# Screening crystals of space group P-43m that contain selenium for a target band gap

We have 10 crystals of space group P-43m that contain selenium and want the one whose band gap is 2.036 eV, give or take 0.060 eV. Each candidate is calculated separately with HSE06 in VASP. Before these calculations, the structures had been relaxed with a different method, r2SCAN.

The table below gives the known mean atomic mass of each candidate.

\begin{tabular}{lr}
\hline
candidate & mean atomic mass (u) \\
\hline
Hg4Se3S & 134 \\
Zn4Se3S & 66 \\
Mg4Te3Se & 70 \\
BeCd3Se4 & 83 \\
MgCd3Se4 & 85 \\
Be3CdSe4 & 57 \\
Mg4TeSe3 & 58 \\
Zn4SeS3 & 55 \\
Mg3ZnSe4 & 57 \\
Cd4Se3S & 90 \\
\hline
\end{tabular}

Looking at earlier results for crystals of space group P-43m that contain selenium, the ones with a higher mean atomic mass mostly show a smaller band gap, so the mean atomic mass serves as a guide in the choice.

The calculation for Mg4Te3Se, the first candidate, gives 2.966 eV.

To bring the value down, the next candidate needs a higher mean atomic mass. That is Cd4Se3S, with 90 u, which gives 1.621 eV.

Too low. A lower mean atomic mass should help, so BeCd3Se4 is next, with a mean atomic mass of 83 u, and it gives 2.091 eV.

So this crystal is the one, found after three runs.